### TlBiSe2 (R-3m): reaching a target density by varying the biaxial strain in the (0001) plane

The aim is a density of 8.082 g/cm³ for TlBiSe2 (R-3m), within 0.020 g/cm³, by changing the biaxial strain in the (0001) plane. Each setting was calculated with PBEsol, using VASP 6.6.1. One thing to be aware of is that the setting cannot be varied freely. Runs are possible at -2.4, -1.2, 0, +1.2 and +2.4 % and at no other values.

I started at 0 %, which gives 8.240 g/cm³. The current result is too high, and stretching a crystal usually lowers its density. Putting those two together, the next setting to try was +1.2 %. It gave 8.159 g/cm³. A linear estimate from the last two runs suggests +2.3 %. I ran the nearest available setting, +2.4 %, and got 8.085 g/cm³. That is within the tolerance, so the search stops here.